Screening crystals of two elements by density

This search asks which of 10 crystals of two elements has a density of 9.273 g/cm³ to within 0.300 g/cm³. Candidates are calculated one by one with PBE, using the unnamed code. The known mean atomic mass of each candidate is given in the following table.

```
candidate     structure  mean atomic mass (u)
In2Se      antifluorite                102.87
La3Hf             Fm-3m                148.81
CoH3          ReO3 type                 15.49
Zr2Si3            P-4m2                 53.34
Ta2W              P-3m1                181.91
BeC2               R-3m                 11.01
Ag3B              P-6m2                 83.61
Si3C2            P6/mmm                 21.66
WSe2              F-43m                113.93
ZnC           CsCl type                 38.70
```

Among crystals of two elements, a higher mean atomic mass has in earlier results mostly gone with a higher density, and we use this to pick the next candidate.

The first candidate is Si3C2, and its density comes out as 1.984 g/cm³. Too low, so we pick a higher mean atomic mass. For WSe2, with 113.93 u, we get 9.511 g/cm³. So this is the crystal that matches the target of 9.273 g/cm³, and the search ends.